The question addressed here is what pressure gives LiCoO2 (R-3m) a Poisson's ratio of 0.269, to within 0.001. Each step is a calculation with PBEsol, carried out in Quantum ESPRESSO. The available settings are limited to 0, 5, 10 and 15 GPa.

Starting at 5 GPa, the value obtained is 0.264. The value is below the target. With only one point the direction is unclear, so 0 GPa is tried next, giving 0.259. Drawing a straight line through the last two results puts the target near 10.0 GPa. At 10 GPa, the nearest setting available, the value is 0.269. The result falls within the tolerance, which completes the search.

The table below lists every run described above, in the order in which they were carried out.

\begin{tabular}{lr}
\hline
pressure (GPa) & Poisson's ratio \\
\hline
5 & 0.264 \\
0 & 0.259 \\
10 & 0.269 \\
\hline
\end{tabular}